For AuRuGe2 (Pmn2_1), the question is which biaxial strain in the (100) plane brings the mean nearest-neighbour distance to 2.4713 Å within 0.0008 Å. Calculations with PBEsol in VASP 6.6.1 were used to find out. For this part of the report, the only settings that could be modelled were -2, -1, 0, +1 and +2 %.

I started at 0 %, which gives 2.4759 Å. It is known that stretching a crystal usually moves its atoms apart. As the result up to this point was too high, this pointed towards −1 %, which gave 2.4718 Å. The result is within the tolerance of the target, so the search finished after two runs.